We look for the pressure at which Mg2Si (antifluorite) has a linear thermal expansion coefficient at 300 K of 12.01 ×10⁻⁶/K, within 0.20 ×10⁻⁶/K. The runs use PBEsol in Quantum ESPRESSO 7.5. We can only run the calculations at 0, 2, 4 and 6 GPa.

Starting at 0 GPa yields 13.92 ×10⁻⁶/K. After a first run at the end of the range that came out too high, only one direction is left. 4 GPa gives 10.60 ×10⁻⁶/K. From the last two runs, a straight line hits the target at roughly 2.3 GPa. At 2 GPa, the closest setting, the result is 11.99 ×10⁻⁶/K. That matches 12.01 ×10⁻⁶/K within the tolerance, and the search is done.

The table below lists all runs in the order they were made.

| pressure (GPa) | linear thermal expansion at 300 K (×10⁻⁶/K) |
|---|---|
| 0 | 13.92 |
| 4 | 10.60 |
| 2 | 11.99 |